Looking through crystals that contain zirconium for a given maximum zone-centre phonon frequency without LO shift

Among 12 crystals that contain zirconium, which one reaches a maximum zone-centre phonon frequency without LO shift of 227.94 cm⁻¹ within 10.00 cm⁻¹? The maximum zone-centre phonon frequency without LO shift is calculated for a single candidate at a time, using PET-OMat-S in UPET.

The following table summarises what earlier calculations tell us about the mean nearest-neighbour distance of each candidate.

```
candidate      structure  mean nearest-neighbour distance (Å)
ZrPbSeO2          P4/mmm                               2.3986
ZrHfSi4             F222                               2.6513
ZrHf3N4             Cmmm                               2.2568
Zr2FePd3            R-3m                               2.7068
ZrSnSe4             Cmmm                               2.6750
Zr2Si3Pb            C2/m                               2.6196
ZrHf4TiSi2O16      P-4m2                               1.8216
Zr2W3N5             R-3m                               2.1959
BaZrTe3         P6_3/mmc                               3.1114
ZrCoNiSi2          I-4m2                               2.3878
ZrWSiN               R3m                               2.2920
ZrTaV2Si8           C222                               2.5441
```

Among crystals that contain zirconium, a larger mean nearest-neighbour distance has mostly gone together with a lower maximum zone-centre phonon frequency without LO shift in earlier results. This helps us decide which candidate to try.

We start with ZrHf3N4, which gives 516.09 cm⁻¹. Too high, so we move to a larger mean nearest-neighbour distance and try Zr2FePd3 (2.7068 Å). Its result is 308.96 cm⁻¹. To bring the result down, we choose BaZrTe3, whose mean nearest-neighbour distance is larger at 3.1114 Å. The calculation gives 220.37 cm⁻¹. This is the crystal we were looking for, and the search ends here.